**Band gap among crystals that contain zinc**

The aim is to find, among 13 crystals that contain zinc, one with a band gap of 0.82 eV within 0.05 eV. Candidates are calculated one after the other with LDA in GPAW. Structural relaxation was done separately, with r2SCAN, before these calculations.

The mean atomic mass of each candidate is already known and is listed below.

```json
[
  {"candidate": "Zn5Cd3S8", "structure": "P3m1", "mean atomic mass (u)": 57.5},
  {"candidate": "Na6ZnSe3S", "structure": "P6_3mc", "mean atomic mass (u)": 42.9},
  {"candidate": "Zn3Hg3Te5S", "structure": "P3m1", "mean atomic mass (u)": 122.3},
  {"candidate": "Zn9Cd", "structure": "Amm2", "mean atomic mass (u)": 70.1},
  {"candidate": "ZnAg2SiH8", "structure": "P3m1", "mean atomic mass (u)": 26.4},
  {"candidate": "CdZnS2", "structure": "P-4m2", "mean atomic mass (u)": 60.5},
  {"candidate": "ZnIn4CdO8", "structure": "F-43m", "mean atomic mass (u)": 54.6},
  {"candidate": "Zn3HgSe2S2", "structure": "Pmm2", "mean atomic mass (u)": 77.3},
  {"candidate": "ZnO", "structure": "zinc blende", "mean atomic mass (u)": 40.7},
  {"candidate": "Mg3Zn2Pb3S8", "structure": "C2/m", "mean atomic mass (u)": 67.6},
  {"candidate": "Ba2ZnWSe6", "structure": "Fm-3m", "mean atomic mass (u)": 99.8},
  {"candidate": "NaZnSb", "structure": "P4/nmm", "mean atomic mass (u)": 70.0},
  {"candidate": "ZnCu2PbSe4", "structure": "I-42m", "mean atomic mass (u)": 89.4}
]
```

The choice is guided by earlier results for crystals that contain zinc, in which a higher mean atomic mass mostly coincides with a smaller band gap. The first candidate is Na6ZnSe3S, with a band gap of 1.69 eV. Being above the target, this calls for a higher mean atomic mass. Zn3HgSe2S2, at 77.3 u, gives 0.51 eV. A linear estimate from the last two results places the target near a mean atomic mass of 68.3 u. The closest remaining candidate is Mg3Zn2Pb3S8, at 67.6 u, with 0.82 eV. This crystal satisfies the tolerance and is the one looked for, and the search concludes after three runs.